**Searching crystals of space group P3m1 for a target density**

The task is to identify which of 12 crystals of space group P3m1 reaches a density of 4.17 g/cm³ within 0.30 g/cm³. Calculations with PBEsol in VASP 6.6.1 treat one candidate at a time. The following table gives the known mean atomic mass of every candidate.

| candidate | mean atomic mass (u) |
|---|---|
| Al5InAs3N3 | 43.04 |
| CaGaGeH | 45.86 |
| HfMoC | 95.48 |
| ScGaAs2 | 66.13 |
| ZnCd2HgTe4 | 125.15 |
| Y3Al2InN6 | 43.30 |
| YSc2Al3N6 | 28.65 |
| MnCdSn2P2N2 | 61.84 |
| NiAgIr2 | 137.75 |
| Al2GaSb2As | 73.69 |
| HfCo2Cu | 89.98 |
| InB5Sb4P2 | 59.82 |

Among crystals of space group P3m1, a higher mean atomic mass mostly goes with a higher density, according to earlier results. The search makes use of this.

The first candidate is Al2GaSb2As, with a density of 4.51 g/cm³.

Because the result is too high, ScGaAs2 is calculated next. Its mean atomic mass of 66.13 u is lower, and it yields 4.36 g/cm³.

The crystal therefore meets the requirement, and no further candidate is examined.